**Screening crystals of space group P-43m by minimum direct gap**

Which of 10 crystals of space group P-43m has a minimum direct gap of 1.8 eV, to within 0.1 eV? The minimum direct gap is calculated for one candidate at a time, with HSEsol in VASP. Before these calculations, all structures were relaxed using PBEsol.

For every candidate, the mean atomic mass is already known and is given in the following table.

```
candidate	mean atomic mass (u)
Ti3SiGe4	57.8
Al4AsP3	34.5
Zn4SeS3	54.6
Mg4HfN4	36.9
Mg4ZrN4	27.2
Cd4SeS3	78.1
Mg4TiN4	22.3
NbCu3S4	51.5
GaIn3N4	58.8
In4Sb3P	106.9
```

Among crystals of space group P-43m, a higher mean atomic mass has mostly gone with a smaller minimum direct gap in earlier results. This helps us decide which candidate to try.

First, Mg4HfN4 is calculated, giving a minimum direct gap of 3.9 eV. The value lies above the target, and the next choice is therefore Cd4SeS3, with a higher mean atomic mass of 78.1 u. Its result is 1.8 eV. That is within the tolerance, so the search ends here after two runs.